The question for Sr3Hf2SnO9 (P-3m1) is which biaxial strain in the (0001) plane puts its density at 7.098 g/cm³, allowing 0.010 g/cm³ either way. We find out with PBEsol calculations in VASP 6.6.1. The settings available for the runs were -1.6, -0.8, 0, +0.8 and +1.6 %, and no others.

We start at -1.6 %, which gives 7.309 g/cm³. The value so far is too high. Since stretching a crystal usually lowers its density, the next setting should lie on the side that corrects this, so we try -0.8 %, which gives 7.241 g/cm³. Drawing a straight line through the last two results, we expect the target at about +0.88 %. The nearest setting we can use is +0.8 %. It gives 7.105 g/cm³. The result is within the tolerance, so the search is complete after three runs in total.

To keep track of them, the runs are listed here in the same order in which they were done.

```
strain (%)  density (g/cm³)
-1.6                  7.309
-0.8                  7.241
0.8                   7.105
```